The task is to find which of 10 crystals that contain zinc has a formation energy of -0.908 eV/atom, within 0.020 eV/atom. For this, the formation energy of one candidate after another is calculated with PET-OMAD-S, using UPET 0.3.1. The mean nearest-neighbour distance of each candidate is known from earlier calculations and is listed in the following table.

| candidate | structure | mean nearest-neighbour distance (Å) |
|---|---|---|
| Hf3Zn4W3 | Amm2 | 2.50 |
| Sc2ZnCuSi4 | P-4m2 | 2.58 |
| Zn2TeS | R3m | 2.40 |
| ZnPtTeSe | P4/mmm | 2.68 |
| MgZn2CdS4 | R3m | 2.36 |
| MgZn | R-3m | 2.85 |
| Zn2Cd3Hg5Te10 | P1 | 2.74 |
| MgZnGe2Te6 | Pm | 2.77 |
| ZnCd4Te5 | R3m | 2.76 |
| YZn4Au | P6/mmm | 2.64 |

Among crystals that contain zinc, a larger mean nearest-neighbour distance has mostly been found together with a higher formation energy in earlier results. The search is guided by this rule.

1. A value of -0.255 eV/atom is obtained for Zn2Cd3Hg5Te10, the first candidate.
2. The value is too high. The next candidate is therefore MgZn2CdS4, whose mean nearest-neighbour distance of 2.36 Å is smaller, and -0.903 eV/atom is found for it.

The target, -0.908 eV/atom, is met within the tolerance, so the search ends with this crystal after two runs.